At which biaxial strain in the (100) plane does the volume per atom of Fe7Ni (Pmmm) reach 11.056 Å³, within 0.020 Å³? Calculations with PBEsol in VASP answer this. For this question the available settings are -2, -1, 0, +1 and +2 %. No other values can be computed.

At 0 %, the first run yields 10.977 Å³.

Here the value is too low, and stretching a crystal usually gives it more volume. This points to +1 % as the next setting, which yields 11.063 Å³.

This meets the target of 11.056 Å³ within the tolerance, and no further runs are needed.